The task: find the biaxial strain in the (0001) plane that gives GaAlN2 (P3m1) a volume per atom of 11.38 Å³, within 0.01 Å³. We calculate with PBE in Quantum ESPRESSO 7.5. We restrict the search to the settings we can compute, which are -0.5, 0, +0.5 and +1 %.

We start at 0 %. The result is 11.22 Å³.

Our current result is too low. Because stretching a crystal usually gives it more volume, we choose +1 % next. That run gives 11.39 Å³. This is close enough. We end the search here.